# Tuning the minimum direct gap of Ta3Al3N8 (Pm) by biaxial strain in the (001) plane

For Ta3Al3N8 (Pm), the question is which biaxial strain in the (001) plane gives a minimum direct gap of 3.811 eV within 0.007 eV. Each run is an HSE06@PBE calculation in GPAW 26.7.0. Structures used here come from an earlier relaxation with PBEsol. The entries for this crystal cover -1.5, -0.75, 0, +0.75 and +1.5 % and no other settings.

Starting at 0 %, the run gives 3.774 eV. Too low so far. A second run at -0.75 % fixes the direction and gives 3.740 eV. The last two results, joined by a straight line, point to about +0.82 %. At +0.75 %, the nearest setting, the result is 3.811 eV. This satisfies the tolerance. No more settings are tried.

All runs described above are listed below in the order in which they were made.

| strain (%) | minimum direct gap (eV) |
|---|---|
| 0 | 3.774 |
| -0.75 | 3.740 |
| 0.75 | 3.811 |